Thickness of a film with (001) faces needed for a chosen band gap in RbReO4 (I4_1/a)

For RbReO4 (I4_1/a), we look for the thickness of a film with (001) faces that brings the band gap to 6.005 eV, to within 0.005 eV, using HSE06 calculations in the unnamed code. Runs can be done only at 6.5, 9.7, 13 and 16.2 Å, and at no other settings.

Run one is at 13 Å and comes out at 5.965 eV.

Since the result is below the target and one run cannot show the way, the next run is at 9.7 Å. It comes out at 6.006 eV.

This is close enough to 6.005 eV, and the search ends.